Searching crystals of three elements for a given minimum direct gap

Problem: from 13 crystals of three elements, find a crystal with a minimum direct gap of 4.394 eV (tolerance 0.100 eV). The minimum direct gap is computed with PBEsol in VASP 6.6.1 for one candidate at a time.

Earlier calculations give the following values of mean nearest-neighbour distance for the candidates.

```
candidate  structure  mean nearest-neighbour distance (Å)
Zr2Se3S           C2                                2.474
Ca3TiO5       I4/mcm                                2.061
AlGaS3           R-3                                2.372
NaVO3           C2/c                                1.815
GeSn5N8         R-3m                                2.080
Mg3SbN         Pm-3m                                2.349
Mg2PN3        Cmc2_1                                1.783
In3Br2Cl       P-6m2                                3.189
ScGa2N3         P3m1                                1.969
ScNO4       I4_1/amd                                1.501
K4BeSb2         R-3m                                2.998
Pt4SbP7           R3                                2.292
ScInO3        I4/mcm                                2.102
```

For crystals of three elements, earlier results suggest that a larger mean nearest-neighbour distance usually comes with a smaller minimum direct gap, so the choice follows that trend.

1. First, K4BeSb2 is calculated, with a minimum direct gap of 1.074 eV.
2. The result is below the target. The next candidate should have a smaller mean nearest-neighbour distance, and Mg2PN3 (mean nearest-neighbour distance 1.783 Å) gives 4.329 eV.

With a result this close to 4.394 eV, this crystal is the one looked for, and the search is complete.